### Target minimum direct gap of Bi5SbTe9 (single layer): search over the biaxial strain in its plane

The minimum direct gap of Bi5SbTe9 (single layer) is to be brought to 1.13 eV, within 0.01 eV, by choosing the biaxial strain in its plane. Calculations use PBEsol in VASP 6.6.1. Only the settings -1, -0.5, 0, +0.5 and +1 % are available for calculation.

Run 1 is at 0 % and gives 1.15 eV. The result is above the target. A second run at -1 % is needed to find the direction. It gives 1.19 eV. A linear estimate gives about +0.50 %. The nearest setting that can be used is +0.5 %. It gives 1.13 eV. The target is met within the tolerance. The search ends with this run.

All runs described above are collected in the following table in chronological order.

| strain (%) | minimum direct gap (eV) |
|---|---|
| 0 | 1.15 |
| -1 | 1.19 |
| 0.5 | 1.13 |